Choice of strain along [0001] under uniaxial stress for a target uniaxial stress in LaLuCO (R3m)

The strain along [0001] under uniaxial stress at which the uniaxial stress of LaLuCO (R3m) equals 2.36 GPa, to within 0.50 GPa, is found by calculations in VASP 6.6.1 with r2SCAN. Runs can be carried out at -3, -1.5, +1.5 and +3 % and at no other setting.

A first calculation at -1.5 % returns -2.50 GPa. The current result is too low. It is known that more stretching needs more tensile stress. The search therefore moves to +1.5 %, which yields 2.62 GPa. The tolerance is met, so no further run is needed.